The question was which of 12 crystals of four elements had a maximum zone-centre phonon frequency without LO shift of 298.6 cm⁻¹, within 10.0 cm⁻¹. The maximum zone-centre phonon frequency without LO shift was calculated for one candidate at a time with PET-OMat-S in UPET. Earlier calculations had given the volume per atom for each candidate, listed in the table below.

| candidate | structure | volume per atom (Å³) |
|---|---|---|
| GaIn3Sb3As | Cm | 33.006 |
| Mg2ZnCdSe4 | Pm | 26.808 |
| ZrTlCuN2 | P-4m2 | 18.622 |
| AlAgHg2S4 | I-42m | 24.198 |
| Cd5HgSe4S2 | P3m1 | 28.776 |
| Cs2SnI4Br2 | Imm2 | 46.350 |
| Zn3Cd3TeS5 | P3m1 | 24.490 |
| AlIn7Sb5As3 | P3m1 | 33.120 |
| Cd2Pb3SeS4 | R3m | 25.032 |
| Zr2HfTiN4 | P4/mmm | 11.482 |
| VCr3B3C | Amm2 | 8.344 |
| Hf6AlBSb | P-6 | 19.516 |

Among crystals of four elements, a larger volume per atom had mostly gone with a lower maximum zone-centre phonon frequency without LO shift in earlier results. The choice was guided by this.

The first candidate was ZrTlCuN2, whose maximum zone-centre phonon frequency without LO shift came out as 493.7 cm⁻¹. To bring the value down, Cd5HgSe4S2 was calculated next, its volume per atom being 28.776 Å³ and thus larger. The result was 269.5 cm⁻¹. The straight line through the last two points reached the target at a volume per atom near 27.458 Å³. The next candidate was therefore Mg2ZnCdSe4, whose volume per atom is 26.808 Å³. It gave 297.2 cm⁻¹. As this crystal met the target of 298.6 cm⁻¹, it was taken as the result of the search.